Problem: at which biaxial strain in the (11-20) plane does the mean nearest-neighbour distance of AlInAs2 (P3m1) reach 2.475 Å, within 0.002 Å? We answer this with HSE06 calculations in VASP. Calculations are available only at the following settings: -3, -2, -1 and 0 %.

Starting at 0 %, the calculation yields 2.505 Å. Recall that stretching a crystal usually moves its atoms apart. The value so far being too high, the next run takes -1 %, and the result is 2.489 Å. From a linear estimate based on the last two results, the target lies near -1.9 %. At -2 %, the closest setting, the result is 2.476 Å. Since this result is within the tolerance of the target, no further run is needed.